Calculations with PBE, carried out in CP2K, are used to find the biaxial strain in the (001) plane at which MgSiO3 (C2/c) has a band gap of 4.577 eV, to within 0.006 eV. At settings other than -0.75, 0, +0.75 and +1.5 %, no runs could be done.

A first run is made at 0 %. It gives 4.537 eV. This value is too low. Since a single run does not indicate in which direction to proceed, a second run is made at +0.75 %. It gives 4.500 eV. By a linear estimate based on the last two runs, the target lies at about -0.81 %. The next run is therefore at -0.75 %, with the result 4.575 eV. With this value the tolerance is met, and the search is complete.

The runs are summarized below in the order in which they were performed.

| strain (%) | band gap (eV) |
|---|---|
| 0 | 4.537 |
| 0.75 | 4.500 |
| -0.75 | 4.575 |